At which biaxial strain in the (0001) plane does the density of ZrHfCN (R3m) reach 9.789 g/cm³, within 0.030 g/cm³? We answer this with PBE calculations in VASP. We can only run the calculations at -2, -1, 0, +1 and +2 %.

We start at +2 % and get 9.651 g/cm³. So far the result is too low. We know that stretching a crystal usually lowers its density, so the next run uses 0 %. It gives 9.923 g/cm³. Following a straight line through the two latest results, the target should lie near +1.0 %. The run at +1 %, the nearest setting, gives 9.783 g/cm³. This meets the target of 9.789 g/cm³ within the tolerance. The search is complete.

The table below lists all runs described above, in the order in which they were made.

| strain (%) | density (g/cm³) |
|---|---|
| 2 | 9.651 |
| 0 | 9.923 |
| 1 | 9.783 |